Finding a target effective hole mass within single layers

The search covers 9 single layers. Goal: an effective hole mass of 0.230 mₑ, within 0.020 mₑ. Each candidate is run separately with PBE+D3(BJ) in VASP.

Candidates and their minimum direct gap, from earlier calculations:

\begin{tabular}{lr}
\hline
candidate & minimum direct gap (eV) \\
\hline
ZrHf2TiBr4N4 & 1.4 \\
Y2Bi2Te3Se3 & 1.6 \\
VReTeS3 & 1.0 \\
Pt3SnS8 & 1.7 \\
Ta2Se5 & 0.8 \\
ZrHf3Se8 & 0.5 \\
ZrHf4Se10 & 1.2 \\
Mo2SeS3 & 1.7 \\
W3MoTeS7 & 1.7 \\
\hline
\end{tabular}

Among single layers, those with a larger minimum direct gap mostly have a larger effective hole mass, according to earlier results. The choice follows that.

Mo2SeS3 comes first, with an effective hole mass of 0.613 mₑ.

Above target, so ZrHf2TiBr4N4 is chosen for its smaller minimum direct gap of 1.4 eV. It yields 0.371 mₑ.

A straight line through the last two results puts the target at a minimum direct gap of about 1.2 eV. Closest among those left is ZrHf4Se10 (1.2 eV), which gives 0.174 mₑ.

No match was found. Given the rule that guided the search and the values found so far, the minimum direct gap of the wanted crystal should fall between 1.2 eV and 1.4 eV. Every untried candidate lies outside that range. The nearest value came from ZrHf4Se10, at 0.174 mₑ.